**Finding the biaxial strain in the (0001) plane at which GeBi4Te7 (P-3m1) reaches a target in-plane stress**

Target: an in-plane stress of 1.0 GPa ± 0.2 GPa for GeBi4Te7 (P-3m1). Runs with rev-vdW-DF2 in VASP vary the biaxial strain in the (0001) plane until the target is met. Runs are possible only at -3, -1.5, +1.5 and +3 %.

The first try uses −1.5 % and yields −1.0 GPa. The current result is too low. It is known that more stretching needs more tensile stress. This points to +3 %, which gives 1.8 GPa. By a straight line through the two latest runs, the target falls at about +1.7 %. The closest setting, +1.5 %, yields 0.9 GPa. The result is close enough to the target of 1.0 GPa. The search stops here.